### ZrBrN (Pmmn): setting the volume per atom by means of biaxial strain in the (001) plane

The aim is to find the biaxial strain in the (001) plane at which the volume per atom of ZrBrN (Pmmn) reaches 21.68 Å³, within 0.04 Å³. This is determined by calculations with r2SCAN+D3(BJ) in VASP. Runs can be carried out at -1.6, -0.8, 0, +0.8 and +1.6 % only.

A first calculation is carried out at 0 %. It gives 21.49 Å³.

With the value too low, the relation that stretching a crystal usually gives it more volume determines the side on which to continue. The run at +0.8 % returns 21.68 Å³.

This is sufficiently close to 21.68 Å³, and the search concludes at this point.